The question is simple: for which biaxial strain in the (001) plane does the volume per atom of Sr2TiO4 (I4/mmm) come to 13.622 Å³, within a margin of 0.010 Å³? Calculations with PBEsol in VASP supply the answer. The choice is limited, as the calculations can be carried out only at 0, +0.5, +1 and +1.5 %.

The first run, at 0 %, gives 13.436 Å³. Because stretching a crystal usually gives it more volume, a value that is too low points towards +0.5 %. Running that setting yields 13.526 Å³. A linear estimate from the last two runs points to roughly +1.03 %, so the next run is at +1 %, the nearest available, giving 13.617 Å³. The result is within the tolerance, so the search finishes after three runs.